### A search for a wanted formation energy among crystals that contain strontium

The task is to find, among 10 crystals that contain strontium, a crystal with a formation energy of −0.5503 eV/atom. The tolerance is 0.0900 eV/atom. The calculations use PBE in the unnamed code, one candidate at a time. For each candidate, earlier calculations provide the volume per atom. The table collects these values.

| candidate | structure | volume per atom (Å³) |
|---|---|---|
| SrCaCd4Sb4 | C2/m | 30.5 |
| SrCa2Pd3O6 | Cmmm | 13.5 |
| SrLi2Nb2O7 | I4/mmm | 12.1 |
| BaSrHf2O6 | Amm2 | 14.6 |
| SrTi2SnO6 | I-42m | 12.2 |
| Sr2ZrSnO6 | I4/m | 13.9 |
| NaSrHg2 | Heusler | 29.7 |
| Sr3SiSe | P3m1 | 35.4 |
| SrCd2Sb2 | P-3m1 | 31.4 |
| BaSrPb2O6 | P4/mmm | 16.1 |

For crystals that contain strontium, earlier results link volume per atom and formation energy. When the volume per atom is larger, the formation energy is mostly higher as well. This guides the search. First, SrTi2SnO6 is calculated. Its formation energy is −2.6663 eV/atom. Since the result is too low, the next candidate has a larger volume per atom. It is SrCaCd4Sb4, whose volume per atom is 30.5 Å³. The calculation gives −0.4888 eV/atom. The result lies within the tolerance. So this is the crystal sought.